Target: mean nearest-neighbour distance of NbSeS (single layer) equal to 2.5507 Å, within 0.0010 Å. The biaxial strain in its plane needed is found from PET-OMat-S calculations in UPET. No settings other than 0, +1, +2 and +3 % can be run.

Starting at 0 %, a value of 2.5353 Å is found. The value so far is too low. Since stretching a crystal usually moves its atoms apart, the next setting was taken on the side this indicates: +2 %, which gave 2.5505 Å. This is within the tolerance, and the search ends.